Using EAM in LAMMPS, the mean nearest-neighbour distance is calculated for candidates from a set of 15 crystals of space group I4/mmm, one after another, until one reaches 2.8866 Å within 0.0200 Å.

The mean atomic mass of each candidate is already known and is listed in the table below.

```
candidate  mean atomic mass (u)
AuPd3                       129
Pd3Pt5                      162
AgAu3                       175
FePt2                       149
Al3Cu2                       42
CuPd3                        96
Co2Ni5Pt                     76
Ag5AuPt6                    159
Al3Cu4                       48
AgPd3                       107
Co2Cu                        60
Ni2Pd                        75
Co2Pd                        75
Co                           59
TiAu8                       180
```

Earlier results for crystals of space group I4/mmm indicate that the mean atomic mass and the mean nearest-neighbour distance mostly rise together. Candidates with a higher mean atomic mass are therefore expected to have a larger mean nearest-neighbour distance. The first calculation is made for CuPd3 and yields 2.7107 Å. The result lies below the target, so the search turns to Ag5AuPt6, whose mean atomic mass of 159 u is higher. Its calculated value is 2.7525 Å. This is too low, so the next candidate should have a higher mean atomic mass: TiAu8, with 180 u. It gives 2.8912 Å. Since this result is within the tolerance of the target value, the search among the candidates is complete.